Problem: find a crystal among 12 crystals that contain sulfur with a band gap of 1.65 eV, within 0.10 eV. Method: calculate the band gap with r2SCAN+D3(BJ) in GPAW 26.7.0, candidate by candidate. The structures used here come from an earlier relaxation with r2SCAN. Below, each candidate is listed with its mean atomic mass, which is known beforehand.

| candidate | structure | mean atomic mass (u) |
|---|---|---|
| Cd4Te2SeS | P3m1 | 101.98 |
| InCu2BS4 | I-4 | 47.62 |
| NaAlS2 | I-42d | 28.52 |
| Cu2S | Pn-3m | 53.05 |
| In2S | Pn-3m | 87.23 |
| Cs8TeSeS2 | C2/m | 111.16 |
| K6ZnS4 | P6_3mc | 38.93 |
| GeSnSeS3 | Ima2 | 61.08 |
| ZnCu2PbS4 | I-42m | 65.99 |
| ZnCu2PbS4 | Pmn2_1 | 65.99 |
| RbCuS2 | Cmcm | 53.28 |
| Ga2CdS4 | Ama2 | 54.30 |

In crystals that contain sulfur, as earlier results show, the band gap is mostly smaller where the mean atomic mass is higher. This points to which candidate to take.

First, NaAlS2 is calculated. The result is 4.36 eV.

To bring the value down, we pick a crystal whose mean atomic mass is higher: In2S, at 87.23 u. The result is 0.00 eV.

The result is below the target. We therefore turn to a crystal with a lower mean atomic mass, namely Ga2CdS4 (54.30 u), and obtain 1.41 eV.

A linear estimate based on the last two results points to a mean atomic mass of about 48.69 u. We take InCu2BS4, whose mean atomic mass of 47.62 u is closest among those left, and get 1.55 eV.

Since this result lies within the tolerance, this crystal is the one sought.